Band gap among crystals of space group P2/m that contain nitrogen

We look for a band gap of 1.27 eV, within 0.05 eV, among 10 crystals of space group P2/m that contain nitrogen. Each candidate gets its own PBE calculation in FLEUR MaX-R8.1. These calculations start from structures already relaxed with PBEsol. The following table gives the mean atomic mass, known in advance, for all candidates:

| candidate | mean atomic mass (u) |
|---|---|
| Y6ScInN8 | 50.33 |
| ScGaN2 | 35.67 |
| TiNb2MoN4 | 48.21 |
| HfTi7N8 | 39.10 |
| Y2ScGaN4 | 43.56 |
| Sc3Ga2InN6 | 39.43 |
| Y6ScGaN8 | 47.51 |
| HfTiNb2N4 | 58.52 |
| TiNb7N8 | 50.64 |
| Y2ScAlN4 | 38.22 |

For crystals of space group P2/m that contain nitrogen, mean atomic mass and band gap mostly move in opposite directions in earlier results. A higher mean atomic mass thus points to a smaller band gap. This rule is limited to crystals of space group P2/m that contain nitrogen.

The first candidate is HfTiNb2N4. Its band gap comes out at 0.00 eV. The value falls short. A lower mean atomic mass should help, so HfTi7N8 (39.10 u) is next. It gives 0.00 eV. Since the result is too low, the next choice is ScGaN2, with a lower mean atomic mass of 35.67 u. The calculation gives 1.29 eV. The search ends with ScGaN2, at 1.29 eV, after three runs.